The search concerns which of 12 crystals of three elements has an effective hole mass of 0.30 mₑ to within 0.05 mₑ. Candidates are evaluated one by one using PBE+D3(BJ) in CP2K.

The minimum direct gap of each candidate, as known from earlier calculations, is listed in the following table.

| candidate | minimum direct gap (eV) |
|---|---|
| Cs5RbI6 (P-3m1) | 3.90 |
| SrSnS3 (Pnma) | 0.97 |
| AlGa3P4 (Pmm2) | 1.69 |
| LaAlTe3 (P3m1) | 0.38 |
| Al4As3P (P-43m) | 1.49 |
| CsMgF3 (cubic perovskite) | 6.82 |
| KBiO2 (R-3m) | 1.67 |
| CdH2O2 (P-3m1) | 2.02 |
| Mg2SnSe3 (Immm) | 1.07 |
| Sn5Se2S8 (P-3m1) | 1.18 |
| Si5SnC6 (P31m) | 2.51 |
| Cd6SeS5 (P-4m2) | 0.93 |

Candidates are selected on the basis that, for crystals of three elements, earlier results mostly link a larger minimum direct gap with a larger effective hole mass.

1. The first candidate, CsMgF3, yields an effective hole mass of 1.37 mₑ.
2. As the result is too high, Si5SnC6 is calculated next, its minimum direct gap of 2.51 eV being smaller. It yields 0.68 mₑ.
3. The value exceeds the target, so a candidate with a smaller minimum direct gap is chosen. For Al4As3P (1.49 eV), 0.27 mₑ is obtained.

The target of 0.30 mₑ is thus met by this crystal, and no further candidates were examined.